**Selecting from crystals of space group I4/mmm by density**

Among 12 crystals of space group I4/mmm, the search looks for a density of 5.96 g/cm³, within 0.30 g/cm³. Each candidate is calculated in turn with r2SCAN in VASP 6.6.1. Each candidate's mean atomic mass is known beforehand, as listed below.

| candidate | mean atomic mass (u) |
|---|---|
| SrPd2Ge2 | 89 |
| SrAu2Ge2 | 125 |
| V2S5 | 37 |
| Cu8Pt | 78 |
| SrGa4 | 73 |
| VAg8 | 102 |
| Hf2Cu | 140 |
| Cs2TeI4Cl2 | 108 |
| Ca3H2I4 | 70 |
| YSc2In2N5 | 48 |
| Co2Ni3Si10 | 38 |
| LaRu2As2 | 98 |

Earlier results for crystals of space group I4/mmm show that those with a higher mean atomic mass mostly have a higher density. This guides the choice here.

For LaRu2As2, the first candidate, the result is 8.54 g/cm³.

The result exceeds the target, so the search moves to a lower mean atomic mass: Ca3H2I4 (70 u) yields 2.97 g/cm³.

A straight line through the last two results puts the target at a mean atomic mass of about 85 u. Of those left, SrPd2Ge2 comes nearest (89 u) and gives 7.42 g/cm³.

On a straight line through the last two points, the target lies near a mean atomic mass of 83 u. Cu8Pt (78 u) is nearest and yields 10.85 g/cm³.

The result for Cu8Pt moved away from the target, against the rule of thumb. Mean atomic mass is not all that counts. The search goes on. Being too high, this points towards a lower mean atomic mass. The candidate SrGa4, with a mean atomic mass of 73 u, gives 5.81 g/cm³.

That matches the target of 5.96 g/cm³, so this is the crystal sought. The search ends after five runs.